# Adjusting strain along [1-100] under uniaxial stress to reach a chosen volume per atom in Bi4Te2Se (R-3m)

Question: at which strain along [1-100] under uniaxial stress does the volume per atom of Bi4Te2Se (R-3m) reach 32.486 Å³, within 0.020 Å³? Calculations with PBE+D3(BJ) in the unnamed plane-wave code are used to find out. Runs can be done only at -0.8, 0, +0.8 and +1.6 %.

Run 1, at 0 %, yields 32.450 Å³. Current value too low. As stretching a crystal usually gives it more volume, +1.6 % is the setting to try now. It gives 32.609 Å³. Between 0 % and +1.6 % the value must cross the target. At +0.8 % the result is 32.531 Å³. Between 0 % and +0.8 % the result passes 32.486 Å³, yet both miss the tolerance. There is no setting in between. Best available: 0 %, giving 32.450 Å³. By a straight line between the two, the target would be reached at roughly +0.36 %.